## Which of the crystals of the Cu3Au type has the wanted Fermi velocity

We look for a crystal among 14 crystals of the Cu3Au type with a Fermi velocity of 2.39 ×10⁵ m/s. A deviation of up to 0.30 ×10⁵ m/s is accepted. Each candidate is calculated separately with FLEUR MaX-R8.1 at the PBEsol level. We did not relax the structures again here. They had already been relaxed with PBE.

For all candidates, the mean atomic mass is known in advance:

| candidate | mean atomic mass (u) |
|---|---|
| Al3Ni | 34.9 |
| NbIr3 | 167.4 |
| ScPd3 | 91.1 |
| Ni3Ge | 62.2 |
| Zr3Al | 75.2 |
| NbCo3 | 67.4 |
| La3Tl | 155.3 |
| TiCo3 | 56.2 |
| Ag3Sn | 110.6 |
| AgSn3 | 116.0 |
| ScZr3 | 79.7 |
| MnPt3 | 160.0 |
| Ni3Sn | 73.7 |
| Ni3Si | 51.0 |

We pick candidates using earlier results for crystals of the Cu3Au type. In that group, mean atomic masses and Fermi velocities mostly rise together.

1. Candidate 1 is Zr3Al. It gives 3.21 ×10⁵ m/s.
2. This is too high. So we pick a crystal with a lower mean atomic mass: Ni3Ge, at 62.2 u. It gives 1.58 ×10⁵ m/s.
3. A straight line through the last two results puts the target at a mean atomic mass of about 68.7 u. Of the remaining candidates, NbCo3 comes nearest (67.4 u). It gives 2.55 ×10⁵ m/s.

This crystal matches the target within the tolerance. The search is done.